Using rigid-ion Morse in LAMMPS 22 Jul 2025, I look for the pressure at which Ca2ZrTiO6 (P4/mmm) reaches a lattice parameter a of 4.0238 Å, within 0.0030 Å. Available settings: 0, 3, 6 and 9 GPa. Calculations at other settings are not possible.

At 0 GPa, the result is 4.0444 Å.

The value so far is too high. Since pressure usually shortens the lattice parameters, I moved to 6 GPa, which gives 4.0030 Å.

A straight line through the last two runs reaches the target at about 3.0 GPa. The nearest available setting is 3 GPa, which gives 4.0228 Å.

That is within the tolerance, so the search ends here.

All runs from this brief appear below in the order in which they were made.

| pressure (GPa) | a (Å) |
|---|---|
| 0 | 4.0444 |
| 6 | 4.0030 |
| 3 | 4.0228 |